**Screening minimum optical phonon frequencies of crystals of the NiAs type**

Goal: find, among 11 crystals of the NiAs type, a crystal whose minimum optical phonon frequency is 49 cm⁻¹ within 3 cm⁻¹. Calculations use r2SCAN in GPAW, one candidate at a time.

The table below collects the mean nearest-neighbour distance of each candidate, known from previous calculations.

| candidate | mean nearest-neighbour distance (Å) |
|---|---|
| PdSn | 2.740 |
| TaGe | 2.706 |
| MoP | 2.459 |
| NiSe | 2.487 |
| PdSe | 2.648 |
| CuSn | 2.604 |
| BaS | 3.229 |
| NiSb | 2.583 |
| AgSn | 2.835 |
| AuSn | 2.848 |
| NiAs | 2.431 |

Guiding the choice: in earlier results for crystals of the NiAs type, those with a larger mean nearest-neighbour distance mostly had a lower minimum optical phonon frequency. Starting with NiSe, the result is 99 cm⁻¹. Too high. Next is AgSn, which has a larger mean nearest-neighbour distance (2.835 Å), giving 70 cm⁻¹. Above target, so the next pick is AuSn, whose mean nearest-neighbour distance, 2.848 Å, is larger. Result: 49 cm⁻¹. Close enough to 49 cm⁻¹. This crystal is the one, found after three runs.